# Which biaxial strain in the (100) plane yields the wanted density in SiGeSn2 (Pmm2)

The goal is the biaxial strain in the (100) plane at which SiGeSn2 (Pmm2) has a density of 5.048 g/cm³, to within 0.007 g/cm³. Each run uses PET-OMAD-S in UPET. Calculations can be done for -0.75, 0, +0.75 and +1.5 % and for no other setting.

At 0 %, the result is 5.095 g/cm³. So far the result is too high. We know that stretching a crystal usually lowers its density. That points to +1.5 %, which gives 5.010 g/cm³.

The linear estimate from the last two runs is about +0.83 %. We take +0.75 %, the nearest available, and obtain 5.052 g/cm³. Close enough to the target of 5.048 g/cm³. The search ends after three runs.